The pressure that gives MgZnO2 (C2/m) a chosen mean nearest-neighbour distance

This search looks for the pressure that brings the mean nearest-neighbour distance of MgZnO2 (C2/m) to 2.112 Å. A deviation of up to 0.002 Å is accepted. All runs use SevenNet-0 in SevenNet. Runs were possible only at the settings 0, 2.5, 5, 7.5 and 10 GPa.

At 2.5 GPa, the calculation yields 2.122 Å.
The result so far is too high. It is known that pressure usually brings the atoms closer together. The next run therefore uses 7.5 GPa. It gives 2.103 Å.
By a linear estimate, the target lies at roughly 5.1 GPa. The run is made at 5 GPa, the nearest available setting. It returns 2.112 Å.
This is close enough to the target value of 2.112 Å. The search therefore ends.

Each run mentioned so far appears in the table below. Rows follow the order in which the runs were made.

| pressure (GPa) | mean nearest-neighbour distance (Å) |
|---|---|
| 2.5 | 2.122 |
| 7.5 | 2.103 |
| 5 | 2.112 |